Search for a specified substitution energy in germanium-doped crystals

This section identifies which of 12 germanium-doped crystals reaches a substitution energy of 4.4 eV to within 0.2 eV. Each candidate is calculated in turn with r2SCAN in the unnamed code. The change in volume per atom of each candidate is known from earlier calculations and is listed below.

| candidate | crystal structure | defect | change in volume (%) |
|---|---|---|---|
| Al2GaInN4 | Cm | Ge-doped, cell of 32 atoms | 1.45 |
| Cs2AlAgCl6 | Fm-3m | Ge-doped, cell of 40 atoms | 1.11 |
| La2FeCoSi2 | P-4m2 | Ge-doped, cell of 24 atoms | 0.24 |
| AlGa2In2Sb5 | R3m | Ge-doped, cell of 40 atoms | 0.55 |
| GaInN2 | R3m | Ge-doped, cell of 28 atoms | 0.72 |
| TaC | rock salt | Ge-doped, cell of 54 atoms | 2.11 |
| AlRu | CsCl type | Ge-doped, cell of 32 atoms | 0.00 |
| MgAlInO4 | R3m | Ge-doped, cell of 28 atoms | 2.47 |
| YSi2 | I4_1/amd | Ge-doped, cell of 30 atoms | 0.65 |
| Cu2ZnSnS4 | I-4 | Ge-doped, cell of 32 atoms | 2.23 |
| In2Si2O7 | Fd-3m | Ge-doped, cell of 44 atoms | 1.25 |
| Cu2HgSiTe4 | I-42m | Ge-doped, cell of 40 atoms | 0.46 |

Among germanium-doped crystals, a larger change in volume per atom mostly goes with a higher substitution energy, according to earlier results. The search uses this trend.

1. As the first candidate, Ge-doped GaInN2 has a substitution energy of 1.4 eV.
2. The value is too low. We therefore turn to Ge-doped TaC, whose change in volume per atom is larger at 2.11 %, and obtain 4.4 eV.

The search is thus complete after two runs, with this crystal as the result.